Tuning the electronic permittivity of LiZnP (half-Heusler) by biaxial strain in the (001) plane

At which biaxial strain in the (001) plane does the electronic permittivity of LiZnP (half-Heusler) reach 9.85, within 0.01? This is determined by calculations with PBE in VASP 6.6.1. Runs are possible only at the following settings: -2, -1, 0 and +1 %.

At 0 %, 9.99 is obtained. Above target. To learn the direction, -2 % is tried next: 9.85. This is within the tolerance, and the search ends.